# Finding the share of Ge replaced by Si that gives BaAlGeH (P3m1) the maximum zone-centre vibration frequency we want

At which share of Ge replaced by Si does BaAlGeH (P3m1) reach a maximum zone-centre vibration frequency of 1220.7 cm⁻¹, within 0.7 cm⁻¹? We answer that by running PET-OMAD-S calculations in UPET. The runs are limited to 0, 33.3, 66.7 and 100 %, with nothing in between.

Starting at 33.3 %, we get 1224.8 cm⁻¹.

We're over the target. To see which way things go, we try 0 %, and that gives 1229.1 cm⁻¹.

A linear estimate based on the last two runs says about 65 %. The nearest setting we have is 66.7 %, giving 1220.3 cm⁻¹.

This result meets the target within the tolerance, and with three runs made, we're finished.

For reference, this is the full list of runs, kept in the order we ran them.

<table>
<tr><th>share replaced (%)</th><th>max. vibration at Γ (cm⁻¹)</th></tr>
<tr><td>33.3</td><td>1224.8</td></tr>
<tr><td>0</td><td>1229.1</td></tr>
<tr><td>66.7</td><td>1220.3</td></tr>
</table>